Among 16 crystals that contain zinc, a crystal with a formation energy of -1.7703 eV/atom (tolerance 0.0400 eV/atom) is sought. Each candidate is calculated separately with PBEsol in the unnamed code. Table: mean nearest-neighbour distance of each candidate, taken from earlier calculations.

| candidate | structure | mean nearest-neighbour distance (Å) |
|---|---|---|
| ZnHg3Te2SeS | Cm | 2.5650 |
| Zn2In2Se3S | P4/mmm | 2.7414 |
| Zn5Se2S3 | C2 | 2.3434 |
| BaZnSi | P6_3/mmc | 2.8107 |
| ZnS | R3m | 2.3189 |
| Mg3ZnAg2 | P6_3/mmc | 2.6818 |
| ZnAl2Te4 | P-42m | 2.6383 |
| LaZnAuAs2 | P3m1 | 2.6504 |
| Zn2Pb2SeS3 | P3m1 | 2.5084 |
| MgZnIn4O8 | F-43m | 2.0691 |
| Mg2Zn2HgSe5 | I-4m2 | 2.5075 |
| ZnFe2HgSb4 | P-3m1 | 2.6077 |
| Mn2ZnNi | P4/mmm | 2.5173 |
| Zn2Cd2TeSe2S | P3m1 | 2.4887 |
| Zn3CdS3O | Amm2 | 2.2042 |
| ZnAu2SnTe4 | I-42m | 2.6870 |

In earlier results for crystals that contain zinc, crystals with a larger mean nearest-neighbour distance mostly also had a higher formation energy, and this is used to direct the search.

Starting with ZnHg3Te2SeS, the calculation yields a formation energy of -0.2354 eV/atom. The value is too high. MgZnIn4O8, with its smaller mean nearest-neighbour distance of 2.0691 Å, is calculated next and yields -1.7501 eV/atom. This crystal is the one sought, and the search ends.